### Mean nearest-neighbour distance of SnPb2Te2Se (P-3m1) as a function of thickness of a film with (10-10) faces

Calculations with the unnamed plane-wave code at the r2SCAN+rVV10 level are used to find the thickness of a film with (10-10) faces at which SnPb2Te2Se (P-3m1) has a mean nearest-neighbour distance of 2.94 Å ± 0.01 Å. The data set contains runs at 3.9, 7.8, 11.8 and 15.7 Å and at no other settings.

At 15.7 Å, the first calculation yields 3.00 Å. Result of the first run, at an extreme setting: too high. Settings on one side are therefore excluded, and 7.8 Å is run next. It gives 2.94 Å. This value meets the target within the tolerance, and the search is finished after two runs.